Our question concerns ScInO3 (R3c): what pressure brings its band gap to 2.91 eV, give or take 0.02 eV? To find out, we run PBEsol calculations in VASP 6.6.1. Only 0, 3, 6, 9 and 12 GPa are available as settings for the runs, and any answer must be chosen from among them.

A first run at 9 GPa gives a value of 3.07 eV. Because the result is too high and a single run says nothing about the direction, we add a run at 6 GPa. The result is 2.99 eV. A linear estimate from the last two runs puts the target at roughly 3.0 GPa. The nearest setting available is 3 GPa, which gives 2.91 eV. This result is within the tolerance, which completes the search.